At what pressure does the volume per atom of TaN (WC type) come to 10.558 Å³, give or take 0.020 Å³? This search answers the question with PBEsol calculations run in GPAW 26.7.0. Runs are available at 0, 3, 6, 9 and 12 GPa and at no other settings.

At 9 GPa, the starting point, the calculation yields 10.404 Å³.

The value obtained so far is too low. Since pressure lowers the volume per atom, the next run uses 3 GPa, which gives 10.566 Å³.

This is within the tolerance, so the search is complete.

An interpolation between the runs suggests that the value would be exactly 10.558 Å³ at about 3.30 GPa.